Matching a desired minimum direct gap across crystals that contain oxygen

Which of 9 crystals that contain oxygen has a minimum direct gap of 5.65 eV, within 0.10 eV? The minimum direct gap is determined for one candidate at a time with GPAW using GLLB-SC. The crystal structures used here had previously been relaxed with PBEsol. Listed below is the known mean atomic mass of each candidate crystal.

| candidate | structure | mean atomic mass (u) |
|---|---|---|
| ZrHf2TiO8 | Pm | 52.0 |
| BaSrHf2O6 | P4/mmm | 67.8 |
| Mg2ZnO3 | P-3m1 | 27.0 |
| MgSnO3 | R3c | 38.2 |
| LiCNO | R3m | 12.2 |
| YAgO2 | P6_3/mmc | 57.2 |
| AlInO3 | P6_3/mmc | 38.0 |
| Li4GeO4 | Cmcm | 18.3 |
| Sr2HfSnO6 | P4/mmm | 56.8 |

Earlier results for crystals that contain oxygen point to a common trend: where the mean atomic mass is higher, the minimum direct gap is mostly smaller. This relation guided the choice of candidates.

The search starts with AlInO3, for which the calculation gives 4.95 eV. As the result falls short of the target, the search turns to a crystal with a lower mean atomic mass, namely Li4GeO4 (18.3 u), and obtains 7.46 eV. Joining the last two results by a straight line suggests a mean atomic mass near 32.5 u. The nearest remaining candidate is Mg2ZnO3, with 27.0 u, for which the result is 5.70 eV. This value matches the target of 5.65 eV within the tolerance, so this crystal is the one sought.